At which thickness of a film with (100) faces does the density of states near the Fermi level of WMoSi2Ge2 (C2/m) come to 0.49 states/eV per atom, within 0.03 states/eV per atom? This question is answered here with PBE calculations in Quantum ESPRESSO 7.5. Only the settings 4, 8.1, 12.1 and 16.2 Å were available for the runs.

The first run, at 4 Å, gives 1.04 states/eV per atom. Run one used an end setting and came out too high. That leaves settings on one side only. Next is 8.1 Å, which gives 0.66 states/eV per atom.

Because the last step was in the right direction but too small, 16.2 Å was tried next, further along, and it gives 0.48 states/eV per atom. This meets the target of 0.49 states/eV per atom within the tolerance, which brought the search to an end.